Screening crystals of space group P4/mmm that contain platinum for a chosen longitudinal speed of sound

This section records a search among 10 crystals of space group P4/mmm that contain platinum for one with a longitudinal speed of sound of 4.145 km/s, within 0.030 km/s. Each candidate was calculated in turn with PBEsol in VASP 6.6.1.

Values of the volume per atom from earlier calculations are available for all candidates. They are listed here.

| candidate | volume per atom (Å³) |
|---|---|
| NbPtRh2 | 14.56 |
| GaPt5P | 14.87 |
| InCuPt2 | 15.18 |
| Ti2PtW | 15.17 |
| Mn2NiPt | 13.07 |
| CoPt | 12.91 |
| CoNi2Pt3 | 12.86 |
| PdPt | 14.72 |
| Al2CuPt | 13.67 |
| LiInPt2 | 15.25 |

I relied on a trend seen in earlier results for crystals of space group P4/mmm that contain platinum: where the volume per atom is larger, the longitudinal speed of sound mostly falls.

For the first candidate, CoPt, the longitudinal speed of sound is 5.075 km/s. Since the result is too high, the next candidate has a larger volume per atom. I chose PdPt (14.72 Å³), which gives 4.495 km/s. The result lies above the target, so the next candidate was LiInPt2, with a larger volume per atom of 15.25 Å³. Its result is 4.131 km/s. This is the crystal sought, with a value that matches 4.145 km/s within the tolerance.